We look for the biaxial strain in the (110) plane that brings the in-plane stress of MnFeNi6 (P4/mmm) to 7.56 GPa, with a tolerance of 0.80 GPa. Each run uses MEAM in LAMMPS. For this task, you pick your runs from -2.4, -1.2, +1.2 and +2.4 % and from nothing else.

At −2.4 %, the first calculation yields −8.47 GPa. So far the result is too low. We know that more stretching needs more tensile stress. This tells us which side to search, and the next run uses +1.2 %, which gives 3.88 GPa. From a linear estimate, the target lies at about +2.3 %. You run the nearest setting, +2.4 %, which gives 7.46 GPa. With this result the search is complete.